For Ti8Al4CN3 (P-3m1), the strain along [1-100] under uniaxial stress is varied until the volume per atom comes within 0.01 Å³ of 12.82 Å³, with each setting calculated in Quantum ESPRESSO at the PBEsol level. Runs are restricted to the settings -3, -2, -1 and 0 %.

The search is started at 0 %, where 13.05 Å³ is found. Because stretching a crystal usually gives it more volume and the current value is too high, −2 % is chosen for the next run. It yields 12.89 Å³. From a linear estimate based on the last two results, the target is expected near −2.9 %. The closest setting that can be used is −3 %, where 12.82 Å³ is obtained. The target is thereby met within the tolerance, so no further runs are made.